Searching among crystals that contain sulfur for a target mean nearest-neighbour distance

Which of these 11 crystals that contain sulfur has a mean nearest-neighbour distance of 2.346 Å, give or take 0.020 Å? We work through them one by one with rev-vdW-DF2 runs in VASP. Here is the mean atomic mass for every candidate, known before the search:

```
candidate	mean atomic mass (u)
Zr2Sn2Se3S5 (Pm)	68.1
PtMoS4 (C2/m)	69.9
WS3 (P6/mmm)	70.0
ZrWSn2S4 (P-6m2)	80.1
Hf3Te2Se2S2 (C2/m)	112.5
CrPtTeS (R3m)	101.7
Hf2Si2SeS (P4mm)	87.4
MnBiSO2 (Pmm2)	65.6
GeSb2Te3S (R3m)	104.4
FeSbTe2S2 (P-6m2)	82.8
Nb2WMoS8 (Pmm2)	60.2
```

Earlier results for crystals that contain sulfur show that those with a higher mean atomic mass mostly have a larger mean nearest-neighbour distance, which helps pick the next candidate.

1. First candidate: Hf3Te2Se2S2, with a mean nearest-neighbour distance of 2.648 Å.
2. Too high, so we chose Hf2Si2SeS, with a lower mean atomic mass of 87.4 u. It gives 2.635 Å.
3. The last result is above the target, so the search moves to a lower mean atomic mass. MnBiSO2, with 65.6 u, gives 2.156 Å.
4. The linear estimate points to a mean atomic mass of about 74.2 u. Closest among the rest is WS3, with 70.0 u. Result: 2.339 Å.

That settles it: this is the crystal we were looking for.